This section seeks the biaxial strain in the (001) plane that brings the density of Co2NiSn2S2 (C2/m) to 7.31 g/cm³ within 0.01 g/cm³, using a series of MACE-MPA-0 calculations in MACE. The set of settings at which calculations were possible is limited to -2.25, -1.5, -0.75 and 0 %.

The search begins at 0 %, where the value obtained is 7.18 g/cm³. At this stage the result is too low. It is known that stretching a crystal usually lowers its density, and the search therefore moves to −0.75 %. This setting gives 7.24 g/cm³.

On a linear estimate from the last two points, the target should be reached at roughly −1.62 %. At −1.5 %, the nearest setting available, the calculation gives 7.31 g/cm³. This value meets the target of 7.31 g/cm³ within the tolerance, so no further runs are required.